Calculations with MACE-MPA-0+D3(BJ) in MACE are used to determine the share of Rb replaced by Cs at which the lattice parameter c of RbAsO2 (Pbcm) comes to 5.613 Å, within a tolerance of 0.006 Å. The calculations, however, can only be carried out at 0, 25, 50, 75 and 100 %, and at no other settings.

A first calculation at 75 % returns 5.645 Å. Because the value exceeds the target and one point alone does not reveal the trend, we add a run at 25 %, which yields 5.581 Å. A straight line through the last two runs reaches the target at about 50 %. The nearest available setting is 50 %, and there the result is 5.615 Å. This lies within the tolerance of the target, so the search ends here.